## Biaxial strain in the (0001) plane at which Si3N4 (P31c) attains the wanted minimum direct gap

For Si3N4 (P31c), the biaxial strain in the (0001) plane giving a minimum direct gap of 4.849 eV within 0.050 eV is located with PBE calculations in SIESTA. Only -2.4, -1.2, 0, +1.2 and +2.4 % are supported as settings for new runs.

The calculation at 0 % yields 4.648 eV.

This is too low, and the direction is not yet known, so a second run is made at −1.2 %. It gives 4.877 eV.

With this, 4.849 eV is matched within the tolerance after two runs, and the search is closed.